# Finding a crystal with a given minimum direct gap among crystals that contain calcium

The task is to find, among 10 crystals that contain calcium, a crystal whose minimum direct gap is 1.4 eV. A deviation of 0.1 eV is allowed. The calculations use LDA in GPAW 26.7.0, one crystal after another. Structure relaxation was done earlier, with PBEsol.

The mean atomic mass of each candidate is already known. It is listed below.

| candidate | structure | mean atomic mass (u) |
|---|---|---|
| SrCaZr2O6 | P4/mmm | 40.61 |
| Ca2ZnWO6 | Fm-3m | 42.54 |
| BaCaZr2O6 | Amm2 | 45.59 |
| CaZr2PbO6 | Amm2 | 52.57 |
| Ca4Bi2O | I4/mmm | 84.90 |
| Ca2MgSe3 | Immm | 56.90 |
| CaSe | P6_3/mmc | 59.52 |
| CaSnO3 | cubic perovskite | 41.36 |
| Ca3SbP | Pmm2 | 54.59 |
| CaMg2Sb2 | P-3m1 | 66.44 |

Earlier results for crystals that contain calcium show that those with a higher mean atomic mass mostly have a smaller minimum direct gap. We use this to choose the next candidate. For Ca2ZnWO6, the first candidate, we get 2.8 eV. This is too high. So we pick a crystal with a higher mean atomic mass: CaSe, with 59.52 u. It gives 2.3 eV. The value exceeds the target. Next is CaMg2Sb2, with a higher mean atomic mass, namely 66.44 u. The calculation gives 1.3 eV. This matches the target of 1.4 eV, so this crystal is the answer.